## Finding the biaxial strain in the (001) plane that gives Si2GeN4 (Cc) the wanted band gap

At which biaxial strain in the (001) plane does the band gap of Si2GeN4 (Cc) reach 3.384 eV, within 0.006 eV? I answer this question with PBEsol calculations in VASP 6.6.1. The settings at which I am able to carry out runs are -2.25, -1.5, -0.75 and 0 %.

The first run, at −1.5 %, gives 3.511 eV.

Since the result lies above the target and one run says nothing about the direction, I add a run at −0.75 %, which gives 3.475 eV.

Going in the same direction, I try 0 % next, since the last step did not go far enough. It gives 3.387 eV.

With this I have reached 3.384 eV within the tolerance, after three runs in all.